Let us find the biaxial strain in the (110) plane at which Y3InC (Pm-3m) reaches a strain normal to the plane of -1.2 %, to within 0.1 %. We try settings one at a time, calculating each with GPAW 26.7.0 at the PBEsol level. Only the settings -2.4, -1.2, +1.2 and +2.4 % are open to us, so we work with these.

At +1.2 %, the first calculation gives -0.6 %. So far the result is too high. Here it helps that a crystal that is stretched in a plane usually gets thinner across it. Following that, we move to +2.4 %, which gives -1.1 %. This meets the target of -1.2 % within the tolerance, which took two runs in all.